Among 9 crystals of space group R-3m that contain nitrogen, we seek a longitudinal speed of sound of 7.2 km/s, within 0.1 km/s. Each trial is one PET-MAD-S 1.6 calculation in UPET.

From earlier calculations, the candidates have the following values of volume per atom.

```
candidate  volume per atom (Å³)
Zr5CN4                    12.35
YIn4N5                    12.93
Hf5CN4                    11.82
Zr3Si3N8                  11.06
YGa4N5                    10.39
Sc3In2N5                  11.78
Zr2HfV2N5                 10.65
YAl4N5                     9.48
GeSn5N8                   12.65
```

Earlier results for crystals of space group R-3m that contain nitrogen show that a larger volume per atom mostly goes with a lower longitudinal speed of sound. This guides the choice.

1. The search begins with Hf5CN4, giving 5.5 km/s.
2. Too low, so the next pick has a smaller volume per atom: YGa4N5, 10.39 Å³, giving 7.3 km/s.

The search ends here: this crystal is the one sought, after two runs.